You want to know what biaxial strain in the (010) plane brings the volume per atom of MnSnN2 (C2/m) to 12.211 Å³, give or take 0.020 Å³. I find out with MACE-MPA-0 in MACE. Keep in mind that the setup allows 0, +0.8, +1.6 and +2.4 % and nothing else.

At 0 %, the first run comes out at 12.013 Å³.
So far the value comes out too low. I choose +0.8 % next because stretching a crystal usually gives it more volume, and it gives 12.113 Å³.
From the last two runs, a linear estimate gives about +1.58 %. The nearest available setting is +1.6 %, and there I get 12.217 Å³.
That is within the tolerance, and the search stops here.